## Si3Ge2Sn (Cm): share of Ge replaced by C required for a target mean nearest-neighbour distance

Calculations with PET-OMat-S in UPET 0.3.1 serve to find the share of Ge replaced by C at which the mean nearest-neighbour distance of Si3Ge2Sn (Cm) equals 2.043 Å within 0.020 Å. Runs could be performed at 0, 25, 50, 75 and 100 % and at no other settings.

The initial run at 100 % yields 1.981 Å. The value from the first run, made at an extreme setting, lies below the target. With the search thus confined to one side, 50 % follows and gives 2.143 Å. By a linear estimate from the last two runs, the target lies at about 81 %. The nearest setting, 75 %, yields 2.085 Å. The target of 2.043 Å lies between the results for the neighbouring settings 75 % and 100 %, yet neither comes within the tolerance. The closer is 75 %, with 2.085 Å, and a straight line between the two results reaches the target at about 85 %.